### Searching crystals that contain silicon for a chosen band gap

Which of 8 crystals that contain silicon has a band gap of 1.747 eV, within 0.200 eV? We answer this by calculating the band gap with PBE in CP2K 2026.2, one candidate after the other. The relaxation of the structures was carried out with PBEsol, before the calculations reported here. For every candidate, the mean atomic mass is known beforehand and given below.

```
candidate,mean atomic mass (u)
HfTiNiSi2 (I-4m2),68
Pt4SiGe (P-6m2),147
Mg2Cd2SiGeO8 (Imm2),36
HfSi3O8 (R3m),33
Hf3Si3N8 (C2),52
Si3SnO8 (C2),28
LaYSi2O7 (C2),36
WMoSi2Ge2 (I4_1md),80
```

For crystals that contain silicon, earlier results suggest that the band gap is mostly smaller when the mean atomic mass is higher. The choice of candidates follows this trend.

1. The first candidate is Si3SnO8, and its band gap comes out as 3.638 eV.
2. That is too high, so the next candidate has a higher mean atomic mass: Hf3Si3N8, with 52 u. It gives 1.808 eV.

That settles it after two runs: this crystal is the one we were looking for.